At which biaxial strain in the (0001) plane does the minimum direct gap of Ba2CuO2F (R-3m) come to 2.29 eV, within 0.01 eV? I used PBEsol calculations in VASP 6.6.1 to find out. Only the settings -1, 0, +1 and +2 % are open to calculation here.

A first calculation at +2 % gives 2.17 eV. At the extreme setting used first, the result was too low. I therefore turned to the remaining side and ran +1 %, which gives 2.22 eV.

Drawing a straight line through the last two points puts the target at about −0.4 %. At 0 %, the closest available setting, the result is 2.29 eV. That result lies close enough to the target of 2.29 eV, and the search stops after three runs.